Sought is a crystal among 14 crystals of four elements whose bulk modulus is 128.34 GPa (within 6.00 GPa). Candidates are calculated one after the other with SevenNet-0, using SevenNet. Values of volume per atom, known for each candidate from previous calculations, are summarised in the following table.

| candidate | structure | volume per atom (Å³) |
|---|---|---|
| TiNbPb2O6 | P4/mmm | 13.27 |
| Al4NiRhIr2 | P4mm | 13.22 |
| Li2IrOsO6 | R-3 | 10.13 |
| AlGaSbAs | Pm | 26.72 |
| Co3Ni4PtSi4 | Pm | 11.37 |
| La2Co3AuSi4 | P-4m2 | 16.94 |
| HfCd2SnO6 | R3 | 13.02 |
| TiTaNbC3 | P-3m1 | 10.97 |
| Sc2AlRuO6 | R3 | 10.76 |
| TiTaSiC | R3m | 13.42 |
| Ba2LaAsO6 | Fm-3m | 15.32 |
| MgZn5Cd2Te8 | P3m1 | 31.78 |
| Co2Ni2Si3Ge | Pm | 12.32 |
| TiMo2SnSe8 | C2/m | 23.27 |

Earlier results for crystals of four elements show that those with a larger volume per atom mostly have a lower bulk modulus. This was used to guide the choice of candidates. For Al4NiRhIr2, the first candidate, a bulk modulus of 185.25 GPa is calculated. The value lies above the target, and a candidate with a larger volume per atom is taken: La2Co3AuSi4 (16.94 Å³), which gives 119.34 GPa. The linear estimate from the last two results is a volume per atom of about 16.43 Å³. The remaining candidate nearest to that is Ba2LaAsO6, at 15.32 Å³, and it gave 129.66 GPa. With this, the sought crystal is found, and no further candidates were calculated.